Which of these 11 films with (11-20) faces that contain sulfur has an electron affinity of 3.037 eV, within 0.050 eV? The electron affinity is calculated with PBE in CP2K, one candidate at a time. The crystal structures were relaxed with PBEsol before these calculations. Earlier calculations have already provided the band gap for all candidates. They are:

```
candidate         crystal structure    film  band gap (eV)
Zn5Se2S3(11-20)                 R3m   7.7 Å            2.5
GeSn2Te2S(11-20)               P3m1   6.3 Å            0.3
AlAgS2(11-20)                  P3m1  15.7 Å            1.6
CrCdTeS(11-20)                 P3m1   7.6 Å            0.2
SnPbSeS(11-20)                 P3m1   6.2 Å            0.7
ZnHgS2(11-20)                  P3m1   3.9 Å            2.3
NaInS2(11-20)                  R-3m   3.8 Å            2.6
LiAlS2(11-20)                  P3m1  11.3 Å            2.4
Zn2TeS(11-20)                   R3m   4.0 Å            2.7
YNbSN2(11-20)                 P-6m2   7.3 Å            0.7
ZnHgSeS(11-20)                  R3m   8.1 Å            1.3
```

Among films with (11-20) faces that contain sulfur, a larger band gap has mostly gone with a smaller electron affinity in earlier results, and the search uses that as a guide.

Starting with ZnHgSeS(11-20), we get 4.459 eV. Since that is too high, we pick Zn2TeS(11-20), whose band gap is larger at 2.7 eV. Its result is 3.020 eV. That fits, so the search stops with this crystal.